For CsCN (Amm2), the thickness of a film with (010) faces is varied until the electron affinity reaches 0.829 eV within 0.010 eV, with each run calculated by HSE06 in Quantum ESPRESSO. Before these calculations, the structures were relaxed with a different method, r2SCAN. The choice is limited to 8.6, 11.5, 14.4 and 17.2 Å, because runs were possible only at these settings.

The search begins at 8.6 Å, and the result there is 0.726 eV. With the first run at the limit of the range and its value too low, only the settings on the far side were left to try. 11.5 Å came next and gave 0.827 eV. The result lies close enough to 0.829 eV to count as a match, and the search stopped here.